# Worked example: tuning the volume per atom of Co2Ir (I4/mmm) through the pressure

The task in this exercise is to find the pressure that brings the volume per atom of Co2Ir (I4/mmm) to 11.54 Å³, to within 0.02 Å³, using PBEsol as implemented in GPAW 26.7.0. Calculations are available only at the following settings: 0, 2.5, 5 and 10 GPa.

At 0 GPa, the first result is 11.75 Å³. Physics tells us that pressure lowers the volume per atom. With the current value too high, the search moves to 2.5 GPa, which gives 11.65 Å³.

A straight line through the last two runs reaches the target at about 5.3 GPa. The nearest available setting is 5 GPa, which gives 11.55 Å³. That value lies close enough to the target of 11.54 Å³, and the search stops after three runs.